### Locating the biaxial strain in the (100) plane at which ThCN (C2/m) attains a prescribed volume per atom

Calculations with r2SCAN in the unnamed plane-wave code are used to determine the biaxial strain in the (100) plane at which ThCN (C2/m) attains a volume per atom of 16.78 Å³, to within 0.04 Å³. The search is confined to the settings -2, -1, 0, +1 and +2 %, since these are the only ones at which a run can be made.

The search opens with a run at +2 %, which gives 17.42 Å³. It is known that stretching a crystal usually gives it more volume. With the current value too high, this fixes the side on which the search must continue, and the run with +1 % returned 17.21 Å³. A straight line through the last two runs reaches the target at about −1.0 %. The nearest available setting is −1 %, which gives 16.80 Å³. This meets the target 16.78 Å³ within the tolerance, which concludes the search after three runs.